Strain along [100] under uniaxial stress as a control on the density of Na2CaIN (P4/mmm)

The task was to find the strain along [100] under uniaxial stress that brought the density of Na2CaIN (P4/mmm) to 3.177 g/cm³, within 0.006 g/cm³. Calculations were done with PBE in CP2K 2026.2. The search was limited to the settings for which runs were possible, namely -3, -1.5, 0, +1.5 and +3 %.

The first run, at −1.5 %, gave 3.252 g/cm³. 0 % came next and gave 3.221 g/cm³. It was chosen because the value had been too high and stretching a crystal usually lowers its density. Following a straight line through the previous two runs to about +2.1 %, we ran at the nearest setting, +1.5 %, and obtained 3.190 g/cm³. Moving further in the same direction, we ran at +3 % and obtained 3.159 g/cm³. Between the neighbouring settings +1.5 % and +3 % the result passed the target of 3.177 g/cm³, but both values were outside the tolerance. We therefore recorded +1.5 %, whose value of 3.190 g/cm³ was closest, and noted that a straight line between the two results reached the target at about +2.1 %.